Crystals that contain chlorine: screening by Young's modulus

Target: a Young's modulus of 24.0 GPa ± 0.9 GPa, sought among 12 crystals that contain chlorine. Each candidate is a separate PET-OMAD-S calculation in UPET.

Previous calculations supply the volume per atom of each candidate, shown in the table that follows.

```json
[
  {"candidate": "Cs2AgSbCl6", "structure": "Fm-3m", "volume per atom (Å³)": 29.554},
  {"candidate": "K2HCl", "structure": "R-3m", "volume per atom (Å³)": 26.569},
  {"candidate": "CsCl", "structure": "rock salt", "volume per atom (Å³)": 40.868},
  {"candidate": "Cs2Ca2BrCl5", "structure": "Cmmm", "volume per atom (Å³)": 31.476},
  {"candidate": "NaAgCl2", "structure": "P3m1", "volume per atom (Å³)": 21.075},
  {"candidate": "K4PCl", "structure": "R-3m", "volume per atom (Å³)": 37.448},
  {"candidate": "Cs2Au2Br3Cl3", "structure": "Fmm2", "volume per atom (Å³)": 30.940},
  {"candidate": "Cs3BrCl2", "structure": "P-3m1", "volume per atom (Å³)": 35.136},
  {"candidate": "Li4I3Cl", "structure": "Pm-3m", "volume per atom (Å³)": 23.699},
  {"candidate": "Ba5Br8Cl2", "structure": "P4/n", "volume per atom (Å³)": 34.053},
  {"candidate": "Li4H3Cl", "structure": "Pm-3m", "volume per atom (Å³)": 11.318},
  {"candidate": "K4HCl3", "structure": "Pm-3m", "volume per atom (Å³)": 29.253}
]
```

The choice was guided by earlier results for crystals that contain chlorine: where the volume per atom is larger, the Young's modulus is mostly lower.

The first candidate is CsCl, with a Young's modulus of 17.1 GPa. With the result too low, the next choice is K4PCl, which has a smaller volume per atom (37.448 Å³). The calculation gives 13.7 GPa. The rule of thumb fails for K4PCl: its result is further from the target than before. Volume per atom therefore cannot be the only factor, and the search continues. To bring the value up, a candidate with a smaller volume per atom is needed. Cs2Ca2BrCl5, whose volume per atom is 31.476 Å³, gives 35.3 GPa. Taking the last two results as points on a straight line places the target at a volume per atom near 34.600 Å³. With 35.136 Å³, Cs3BrCl2 is the nearest remaining candidate. It gives 24.0 GPa. The result lies within the tolerance, which makes this the crystal being looked for.